We want the width of the top valence band of WS2 (2H-MoS2 type) to be 2.04 eV, give or take 0.01 eV. The setting we change is the pressure. Each run is a PBE+D3(BJ) calculation in the unnamed code. The calculations can be done at -2, -1, 0, 0.3, 0.7, 1.5, 3, 5, 7.5 and 10 GPa. No other settings are available.

The first run, at 0 GPa, gives 1.88 eV. The result is too low. To see which way to go, we need a second run. At 0.3 GPa we get 1.90 eV. Using a straight line through the last two runs, we expect the target near 2.40 GPa. The closest setting is 3 GPa, and it gives 2.00 eV. A straight line through the last two points meets the target at roughly 4.08 GPa. So we try 5 GPa next. The result is 2.07 eV. Neither 3 GPa nor 5 GPa gives a result within the tolerance. These two settings sit next to each other, and 2.04 eV lies between what they give. So there is no setting left to try. The nearest result comes from 5 GPa: 2.07 eV. Joining the two results with a straight line gives about 4.14 GPa for the target.